## Finding the biaxial strain in the (0001) plane at which AlInSbAs (R3m) attains a chosen minimum direct gap

At what biaxial strain in the (0001) plane does AlInSbAs (R3m) reach a minimum direct gap of 0.32 eV, within 0.01 eV? I addressed this with a series of r2SCAN+D3(BJ) calculations in GPAW. All calculations start from structures that I relaxed previously with PBE. Calculations can be carried out only at the following settings: -3.6, -2.4, -1.2 and 0 %.

I began at -1.2 % and obtained 0.35 eV.

The result is too high, but one point cannot show the direction of change, so I added a run at 0 %. This gave 0.28 eV. For the adjacent settings -1.2 % and 0 %, the results enclose 0.32 eV but remain outside the tolerance. I found the closest agreement for -1.2 %, with 0.35 eV. Linear interpolation between -1.2 % and 0 % suggests that the target corresponds to about -0.7 %.